Screening crystals that contain indium for a target transverse speed of sound

We sought, among 11 crystals that contain indium, a crystal with a transverse speed of sound of 3.6 km/s to within 0.1 km/s. Candidates were calculated one after another with SevenNet-l3i5 using SevenNet 0.13.0. The volume per atom of each candidate, known from earlier calculations, is listed in the following table.

```
candidate,volume per atom (Å³)
Sc2AlGaInN5 (C2/m),10.9
VInSi2O8 (I-4m2),10.5
In2Ag2S3O (Pm),20.9
In2AsP (P-4m2),28.0
AlInMo6 (Pm-3),16.1
MgTiInC (P-6m2),16.6
In3AgP2Te2 (P-4m2),30.5
AlInAs2 (P-4m2),26.5
La2ScInO6 (C2/m),14.1
In4Sb3P (P-4m2),34.0
In5Sb2As2P (Imm2),31.5
```

Among crystals that contain indium, a larger volume per atom has mostly been found together with a lower transverse speed of sound in earlier results, and the selection of candidates was guided accordingly. The first candidate, AlInMo6, gives a transverse speed of sound of 2.8 km/s. As the result falls short of the target, we turned to a crystal with a smaller volume per atom, namely VInSi2O8 (10.5 Å³), which yields 3.6 km/s. This agrees with the target of 3.6 km/s within the tolerance, so this crystal is the one sought, identified after two runs.